Calculations with PBE in VASP 6.6.1 are used to find the pressure at which ZrAl2PbO6 (P4/mmm) has a density of 7.394 g/cm³, to within 0.030 g/cm³. Calculations are available for 0, 4, 8, 12 and 16 GPa only.

The search is started at 0 GPa, which gives 7.119 g/cm³. The result is too low, and pressure raises the density. The next setting is therefore 8 GPa, for which 7.397 g/cm³ is obtained. This is within the tolerance, and the search is ended.